Using thickness of a film with (11-20) faces to adjust the minimum direct gap of ZnHgO2 (P3m1)

For ZnHgO2 (P3m1), the minimum direct gap depends on the thickness of a film with (11-20) faces. We look for the setting that gives 1.3 eV, within 0.1 eV, using PBEsol in Quantum ESPRESSO. Runs can only be made at 5, 6.7, 8.3 and 10 Å.

At 10 Å, the starting point, the value comes out as 0.7 eV.

The opening run, at one extreme of the settings, fell short of the target. Because of this, only settings on one side are left. We try 8.3 Å next and obtain 1.0 eV.

The last step went the right way but not far enough. The next run goes further, to 6.7 Å, and gives 1.3 eV.

We are now within the tolerance, and the search is complete.